Exercise: searching crystals of space group P4/mmm for a wanted transverse speed of sound

Which crystal has a transverse speed of sound of 2.540 km/s, within 0.060 km/s? There are 8 crystals of space group P4/mmm to choose from. We calculate the transverse speed of sound for one at a time, with PET-OMat-S in UPET 0.3.1.

Each candidate comes with a known mean atomic mass, shown in the table.

\begin{tabular}{lr}
\hline
candidate & mean atomic mass (u) \\
\hline
Co2NiPd & 70.74 \\
VGaPb2O6 & 63.11 \\
Mn2Fe5Co3 & 56.59 \\
TiNbCo6 & 61.80 \\
Al5Co4Pt & 56.57 \\
MnFeW2 & 119.62 \\
MgTaPt2 & 148.85 \\
AlTlSeS & 85.60 \\
\hline
\end{tabular}

What do earlier results tell us? For crystals of space group P4/mmm, the transverse speed of sound is mostly lower when the mean atomic mass is higher. We pick candidates with this in mind.

First we calculate Mn2Fe5Co3. This gives 3.133 km/s. We are too high. A crystal with a higher mean atomic mass should help. AlTlSeS has 85.60 u and gives 1.590 km/s. By a linear estimate, the target needs a mean atomic mass of about 67.74 u. The nearest crystal left is Co2NiPd, with 70.74 u. Its value is 2.913 km/s. The results so far and the search rule place the wanted mean atomic mass between 70.74 u and 85.60 u. None of the untried candidates has a mean atomic mass in that range. The closest result was that of Co2NiPd, at 2.913 km/s. The search ends here after three runs.